For Si3N4 (P6_3/m), the biaxial strain in the (0001) plane giving a strain normal to the plane of -0.66 % within 0.10 % is searched for, using non-SCC DFTB as implemented in DFTB+. The settings considered here are restricted to -2.4, -1.2, +1.2 and +2.4 %.

The search is begun at +2.4 %, where -1.28 % is found. It is known that a crystal that is stretched in a plane usually gets thinner across it. With the current value too low, the calculation was therefore repeated at -1.2 %, which yielded 0.77 %. A linear estimate from the last two runs places the target near +1.3 %. The closest setting available is +1.2 %, and it yields -0.68 %. The target is thus reached within the tolerance, and the search was completed after three runs.